Matching a wanted mean nearest-neighbour distance within crystals of space group P3m1

The question here is which of 10 crystals of space group P3m1 has a mean nearest-neighbour distance of 2.41 Å, within 0.03 Å. We calculate the mean nearest-neighbour distance for one candidate at a time, using r2SCAN+rVV10 in the unnamed plane-wave code.

For every candidate we already know the mean atomic mass, as listed below.

| candidate | mean atomic mass (u) |
|---|---|
| GaInN2 | 53.1 |
| Ge5C7 | 37.3 |
| InB5PN5 | 22.5 |
| TaW3Te4Se4 | 129.9 |
| Mo4Te3Se4S | 92.9 |
| Zn4TeSe2S | 72.4 |
| NbW3Te4Se4 | 122.6 |
| Hf2TeSe2S | 112.4 |
| Si3Ge2PbC2 | 57.6 |
| VW3Te4Se4 | 119.1 |

Earlier results for crystals of space group P3m1 show that those with a higher mean atomic mass mostly also have a larger mean nearest-neighbour distance. We used this to guide the choice of candidates.

Our first candidate, Mo4Te3Se4S, gives a mean nearest-neighbour distance of 2.56 Å. To bring the value down, we take Zn4TeSe2S, which has a lower mean atomic mass (72.4 u). This gives 2.43 Å. This crystal is the one the search was after. Finding it took two runs in total.